The task: among 12 crystals that contain germanium, find a crystal with a volume per atom of 22.96 Å³, within 0.40 Å³. VASP 6.6.1 with PBE+U calculates one candidate after another.

Each candidate comes with a known mean atomic mass, as listed below:

| candidate | structure | mean atomic mass (u) |
|---|---|---|
| FeAgGe2O6 | C222 | 40.50 |
| Gd6Cu16Ge7 | Fm-3m | 85.13 |
| GdIr4Ge2 | P4_2/mnm | 153.06 |
| SmEu2Ru2Ge2 | Pbcm | 114.53 |
| Eu2IrRuGe2 | Pmc2_1 | 123.75 |
| SrCrGeO5 | C2/c | 36.53 |
| Rb2CoGe2O6 | C222_1 | 42.83 |
| Eu2RhIrGe2 | Pmc2_1 | 124.05 |
| BaV2Ge2O8 | P-3m1 | 39.42 |
| EuAuSiGe2 | Cmmm | 104.45 |
| Ca2Eu2In3Ge4 | C2/m | 92.64 |
| Sr3CoGe5O14 | P321 | 39.52 |

Earlier results for crystals that contain germanium show that those with a higher mean atomic mass mostly have a larger volume per atom, and this guides the choice of the next candidate.

The search starts with FeAgGe2O6, whose volume per atom comes out as 17.10 Å³.

The value falls short, so the search moves to a higher mean atomic mass. EuAuSiGe2, at 104.45 u, returns 21.96 Å³.

Joining the last two results by a straight line, we expect the target at a mean atomic mass of about 117.61 u. SmEu2Ru2Ge2, at 114.53 u, lies nearest and gives 23.05 Å³.

SmEu2Ru2Ge2 reaches 23.05 Å³, close enough to 22.96 Å³, and so ends the search after three runs.